**Tuning the biaxial strain in its plane to reach a chosen film height in LaBr2 (single layer)**

Here is the question. At which biaxial strain in its plane does the film height of LaBr2 (single layer) reach 3.73 Å, within 0.01 Å? We answer it with PBE calculations in VASP 6.6.1. The catch is that runs exist for 0, +1, +2 and +4 % and for nothing in between.

The search begins at 0 %, which gives 3.81 Å.
With the extreme setting yielding an excessive value in the first run, the remaining candidates all lie on a single side. The subsequent calculation at +2 % returns 3.73 Å.
This meets the target 3.73 Å within the tolerance. No more runs are needed.